The question is at which pressure the mean nearest-neighbour distance of Mn2PCl (R-3m) reaches 2.450 Å, within 0.003 Å. I answer it with PBE calculations in VASP 6.6.1. My runs are limited to 0, 1.5, 3, 4.5 and 6 GPa.

A first calculation at 0 GPa yields 2.514 Å. It is known that pressure usually brings the atoms closer together. The value I have is too high, so I stepped to 3 GPa on the appropriate side and obtained 2.475 Å.

A linear estimate from the last two points puts the target near 4.9 GPa. I ran the closest setting, 4.5 GPa, and got 2.457 Å. The direction was right, but the step was too short. The next run is at 6 GPa, with 2.440 Å. I have to report that none of the settings fits. 4.5 GPa and 6 GPa are neighbours and bracket 2.450 Å, but both are outside tolerance. Of the two, 4.5 GPa is closer at 2.457 Å. A linear estimate between them gives about 5.1 GPa.